Locating the strain along [001] under uniaxial stress that yields a desired volume per atom for ZrHfO4 (I4_1/a)

For ZrHfO4 (I4_1/a), we vary the strain along [001] under uniaxial stress until the volume per atom matches 11.360 Å³ to within 0.010 Å³, calculated with PBE in Quantum ESPRESSO 7.5. Calculations are available only at -0.8, 0, +0.8 and +1.6 %.

Starting from 0 %, the calculation gives 11.438 Å³. The value obtained so far is too high. It is known that stretching a crystal usually gives it more volume, so the search moves to -0.8 % and obtains 11.365 Å³. No further adjustment is required, as this result meets the tolerance.